# The biaxial strain in the (110) plane at which SrTiO3 (cubic perovskite) reaches a chosen volume per atom

At which biaxial strain in the (110) plane does SrTiO3 (cubic perovskite) have a volume per atom of 11.957 Å³, within 0.020 Å³? To find out, we run PBEsol calculations in VASP 6.6.1 at several settings. Here the available settings are 0, +0.8, +1.6 and +2.4 %, and results exist for no others.

At 0 %, the first run gives a value of 11.826 Å³.

As the value we have is too low, we use the fact that stretching a crystal usually gives it more volume to decide where to go next. This points to +0.8 %, for which the calculation gives 11.956 Å³. The result agrees with 11.957 Å³ to within the tolerance, and no further runs are needed.